This search asks which of 13 crystals of space group Cm reaches a band gap of 0.481 eV, with a tolerance of 0.100 eV. The calculations use PBE in Quantum ESPRESSO and treat the candidates one by one. For each candidate we also know the mean nearest-neighbour distance from previous calculations. These values are collected in the following table.

| candidate | mean nearest-neighbour distance (Å) |
|---|---|
| ZrTiPb2O6 | 2.0238 |
| Nb2V2CN3 | 2.0555 |
| Ta5NbW6 | 2.7564 |
| Pd3Rh3Bi5Sb | 2.7763 |
| MgZn2CdO4 | 2.0198 |
| In3SbAsP | 2.6482 |
| ScGaO3 | 1.9624 |
| MgZn2Cd2CoO6 | 2.0191 |
| AlGa2SbAs2 | 2.5160 |
| Al6AsPN4 | 2.0057 |
| ZnCd2Se2S | 2.4746 |
| ZrHfTiNi3Sn3 | 2.5984 |
| Bi7As3 | 2.8730 |

For crystals of space group Cm, earlier results suggest that a larger mean nearest-neighbour distance usually goes together with a smaller band gap. This gives us a useful hint about which candidate to try next. The first candidate is Pd3Rh3Bi5Sb, and the calculation gives a band gap of 0.000 eV. Since the result is too low, the next candidate should have a smaller mean nearest-neighbour distance. ZrHfTiNi3Sn3, at 2.5984 Å, gives 0.429 eV. Since this result falls within the tolerance, we have found the crystal that matches 0.481 eV, after two runs.